Calculations with PBE in VASP were used to find the strain along [11-20] under uniaxial stress at which NbCo6Mo (P-6m2) attains a density of 9.758 g/cm³, within 0.008 g/cm³. Only the values -3.6, -2.4, -1.2 and 0 % can be sampled in the calculations.

The search was begun at 0 %, where 9.602 g/cm³ was obtained. The result up to this point was too low. This, together with the fact that stretching a crystal usually lowers its density, led to −1.2 % being calculated next, and 9.655 g/cm³ was obtained. A straight line through the last two runs reaches the target at about −3.5 %. The nearest available setting, −3.6 %, gave 9.760 g/cm³. As this falls within the tolerance, no further settings were examined.